Volume per atom of HfC (rock salt) as a function of biaxial strain in the plane normal to [001]

We look for the biaxial strain in the plane normal to [001] at which HfC (rock salt) has a volume per atom of 12.58 Å³, within 0.04 Å³. The runs use PBE in the unnamed plane-wave code. The set of settings for which results can be obtained is limited to -3, -2.5, -2, -1, -0.5, 0, +0.5, +1, +2, +2.5 and +3 %.

A first calculation at +2 % returns 12.98 Å³. The current result is too high. It is known that stretching a crystal usually gives it more volume. The search therefore moves to -1 %, which yields 12.38 Å³. A straight line through the last two runs reaches the target at about 0.00 %. The nearest available setting is 0 %, which gives 12.58 Å³. The tolerance is met, so no further run is needed.